For Ba3Ti2SnO9 (P4/mmm), the pressure is sought at which the lattice parameter a equals 3.96 Å within a tolerance of 0.01 Å. The calculations are done with PBE in the unnamed code. A run may be performed at each of the settings 0, 4, 8 and 16 GPa, but at no other setting.

At 4 GPa, the first calculation yields 4.04 Å. With the value too high, the choice of the next setting follows from physics: pressure usually shortens the lattice parameters. The run at 16 GPa gives 3.96 Å. The target is thus met within the tolerance, and the search concludes after two runs.